### Matching a required maximum zone-centre phonon frequency without LO shift within crystals that contain antimony

Out of 10 crystals that contain antimony, I want one whose maximum zone-centre phonon frequency without LO shift comes to 442.76 cm⁻¹ within 10.00 cm⁻¹. The calculations use MACE-MPA-0+D3(BJ) in MACE 0.3.16, and I do them for one candidate at a time.

The mean atomic mass of each candidate is known in advance, as listed here.

<table>
<tr><th>candidate</th><th>structure</th><th>mean atomic mass (u)</th></tr>
<tr><td>Sr4Sb2O</td><td>I4/mmm</td><td>87.14</td></tr>
<tr><td>BiSbTe2</td><td>P3m1</td><td>146.48</td></tr>
<tr><td>Bi2Sb2Te3S3</td><td>Cm</td><td>114.05</td></tr>
<tr><td>In4SbAs2P</td><td>P3m1</td><td>95.23</td></tr>
<tr><td>InSbTe2Se</td><td>R3m</td><td>114.15</td></tr>
<tr><td>Al7Sb3As4</td><td>R3m</td><td>60.99</td></tr>
<tr><td>HgSbS3</td><td>P-1</td><td>83.71</td></tr>
<tr><td>Al2BSbAs2</td><td>Cm</td><td>56.06</td></tr>
<tr><td>InSb3Te3Se3</td><td>Cm</td><td>109.98</td></tr>
<tr><td>GeSb2O5</td><td>Cmc2_1</td><td>49.52</td></tr>
</table>

Earlier results for crystals that contain antimony show that those with a higher mean atomic mass mostly have a lower maximum zone-centre phonon frequency without LO shift. This relation guides the choice among the candidates. For GeSb2O5, the first candidate, I get 800.71 cm⁻¹. The value lies above the target, which points to a higher mean atomic mass. The next candidate is Bi2Sb2Te3S3, with 114.05 u, and it yields 230.83 cm⁻¹. A straight line through the last two points gives a target mean atomic mass of roughly 90.05 u. Among those left, Sr4Sb2O is closest at 87.14 u, and its result is 281.76 cm⁻¹. The value lies below the target, which points to a lower mean atomic mass. The next candidate is Al7Sb3As4, with 60.99 u, and it yields 360.37 cm⁻¹. That is too low, so the next candidate should have a lower mean atomic mass. I chose Al2BSbAs2, whose mean atomic mass is 56.06 u. It gives 440.52 cm⁻¹. The result meets the target value 442.76 cm⁻¹, so this is the crystal I was looking for.